We search 11 crystals of four elements for a mean nearest-neighbour distance of 1.75 Å, within 0.03 Å, calculating one candidate at a time with rev-vdW-DF2 in VASP. We already know the mean atomic mass of every candidate, as the table shows.

| candidate | structure | mean atomic mass (u) |
|---|---|---|
| GeSnBi2Se5 | R3m | 111.57 |
| ReWMoS6 | Cm | 73.15 |
| HfTiSe3S | P3m1 | 82.56 |
| MgHf2GeO6 | R3 | 54.99 |
| Ta4WN4Cl4 | P3m1 | 85.04 |
| AlB5P3N3 | P-6m2 | 18.00 |
| Ge4SnTe4Se | P4mm | 99.86 |
| W2Sn2Te7Se | Pm | 131.44 |
| ReSnSe2S2 | P3m1 | 87.83 |
| CrCuIN | R3m | 64.11 |
| PtWSnTe6 | P3m1 | 140.36 |

Earlier results for crystals of four elements show that those with a higher mean atomic mass mostly have a larger mean nearest-neighbour distance. We use this to guide the choice. First we calculate W2Sn2Te7Se, which gives a mean nearest-neighbour distance of 2.72 Å. The value is too high. Next comes MgHf2GeO6, whose mean atomic mass of 54.99 u is lower, and it gives 2.07 Å. We need a lower value, so we choose AlB5P3N3, with a lower mean atomic mass of 18.00 u. Its result is 1.74 Å. The result lies within the tolerance of the target, which makes this the crystal we seek.